# Worked example: choosing from films that contain bismuth by surface energy

Here we search 12 films that contain bismuth for a surface energy of 0.736 J/m², allowing 0.020 J/m² either way. Every calculation is a SevenNet-l3i5 run in SevenNet, made for one candidate before moving on. The table below gives the mean nearest-neighbour distance of each candidate, taken from earlier calculations.

| candidate | crystal structure | film | mean nearest-neighbour distance (Å) |
|---|---|---|---|
| Bi2O3(100) | P2_1/c | 10.8 Å | 2.19 |
| NiBi(11-20) | NiAs type | 4.1 Å | 2.64 |
| BaCd2BiSb(11-20) | P3m1 | 9.9 Å | 3.05 |
| La2BiO2(100) | I4/mmm | 4.1 Å | 2.49 |
| NaBiO2(001) | C2/c | 9.6 Å | 2.20 |
| Ba2TaBiO6(010) | C2/m | 9.0 Å | 2.16 |
| GaInBi2(001) | P4_2/nmc | 9.9 Å | 2.98 |
| GaNi2Bi(010) | Pmc2_1 | 12.0 Å | 2.45 |
| Mn2BiSb(11-20) | P-6m2 | 6.3 Å | 2.75 |
| In5BiSb4(11-20) | R3m | 7.0 Å | 2.87 |
| In2Ni3Bi2(001) | C2/m | 10.4 Å | 2.59 |
| Na3Bi(0001) | P6_3/mmc | 19.3 Å | 3.18 |

Among films that contain bismuth, a larger mean nearest-neighbour distance has mostly gone with a lower surface energy in earlier results, and this guides which candidate to try.

For the first candidate, NaBiO2(001), we obtain a surface energy of 0.304 J/m². Since the value is too low, we choose Ba2TaBiO6(010), with a smaller mean nearest-neighbour distance of 2.16 Å, and obtain 0.735 J/m². Ba2TaBiO6(010) meets the target with 0.735 J/m², after two runs.